Goal: find the biaxial strain in the (0001) plane at which the volume per atom of Se (P3_121) reaches 25.074 Å³, within 0.070 Å³. Calculated with PBE+D3(BJ) in Quantum ESPRESSO 7.5. The available settings are -2, -1, 0, +1 and +2 %. Nothing in between can be run.

Run 1, at 0 %, gives 24.381 Å³. The result is too low. From physics, stretching a crystal usually gives it more volume. So the search goes to +1 %. It gives 24.745 Å³. From a straight line through the last two results: about +1.9 %. Nearest setting, +2 %, gives 25.105 Å³. The result is within the tolerance. The search is finished after three runs.